The mean nearest-neighbour distance of Se (Pm-3m) should come to 2.7669 Å, within 0.0030 Å. The biaxial strain in the (001) plane that achieves this is sought with PBE in ABINIT. The available settings are 0, +1.2, +2.4 and +3.6 %, and nothing in between can be run.

The first run, at 0 %, gives 2.8293 Å. Already at an end of the range, the first run gave a value that is too high. That leaves settings on one side only. Next is +1.2 %, which gives 2.8138 Å. The change helped but did not suffice. At +3.6 %, further along, the value is 2.7663 Å. That is within the tolerance of the target, so the search ends. Exactly 2.7669 Å lies at about +3.57 %, interpolating between runs.

Every run mentioned so far is collected in the following table, first to last.

| strain (%) | mean nearest-neighbour distance (Å) |
|---|---|
| 0 | 2.8293 |
| 1.2 | 2.8138 |
| 3.6 | 2.7663 |